For a set of 14 sheets that contain germanium, a candidate with a minimum direct gap of 1.36 eV, within 0.04 eV, was sought. The calculations were performed with VASP and rev-vdW-DF2, one candidate at a time. Below, the mean nearest-neighbour distance known from earlier calculations is tabulated for each of the candidates.

```
candidate                             form  mean nearest-neighbour distance (Å)
GeBi2Te4     parallel, Te over a deeper Te                                 3.03
Ge2PBr                            2 layers                                 2.50
GeSnSe2S2                         2 layers                                 2.54
Sc2GeSe4                      single layer                                 2.63
ScGeBiTe4                     single layer                                 2.96
GeSnPCl                           2 layers                                 2.52
GeSnSeS                           3 layers                                 2.57
Ge3SnAsS2Cl                   single layer                                 2.48
GeC                     parallel, C over C                                 1.87
GeS                               4 layers                                 2.45
Ge5Sn3Se4S4                       2 layers                                 2.54
GeSn2Se6                      single layer                                 2.65
La2GeI2                           3 layers                                 3.16
GeSnPI                        single layer                                 2.65
```

Among sheets that contain germanium, a larger mean nearest-neighbour distance has been found in earlier results to go mostly with a smaller minimum direct gap, and the selection was guided accordingly.

Initially, GeSnPI was calculated, and its minimum direct gap was found to be 1.11 eV. The result lay below the target. Accordingly, a candidate with a smaller mean nearest-neighbour distance was selected, namely GeS (2.45 Å), which gave 1.31 eV. As the value was too low, GeC was taken next because of its smaller mean nearest-neighbour distance of 1.87 Å. A value of 1.36 eV was obtained. Agreement within the tolerance was thereby obtained, and the search among the crystals was ended after three runs.